Screening crystals that contain antimony for a target maximum zone-centre phonon frequency without LO shift

Goal: find which of 13 crystals that contain antimony has a maximum zone-centre phonon frequency without LO shift of 841 cm⁻¹, within 10 cm⁻¹. We calculate the maximum zone-centre phonon frequency without LO shift one candidate at a time with MACE-MPA-0+D3(BJ) in MACE. The table lists the bulk modulus of every candidate, taken from earlier calculations.

```
candidate,bulk modulus (GPa)
Na2BiSbO4 (C2),48
AgBiSbI (R3m),26
AlTlSb2 (P-4m2),52
ScSb3Te2Se4 (R3m),31
In6SbAs2P3 (Cm),62
BaTaSbO6 (F-43m),174
BiSbTe2Se (C2/m),34
GaIn3Sb4 (P-43m),47
BiSbTeSe2 (C2/m),35
BiSb3Se6 (Cm),36
Al3SbAs2 (Pm),77
Al6SbAs2P3 (Cm),91
Ga4In3Sb4As3 (R3m),52
```

Earlier results for crystals that contain antimony show that those with a higher bulk modulus mostly have a higher maximum zone-centre phonon frequency without LO shift. This guides the choice of candidates.

We begin the search at BiSb3Se6, which yields 204 cm⁻¹.

That is too low, so we move to a crystal with a higher bulk modulus: BaTaSbO6, at 174 GPa. It gives 841 cm⁻¹.

This is the crystal we want, and the search ends.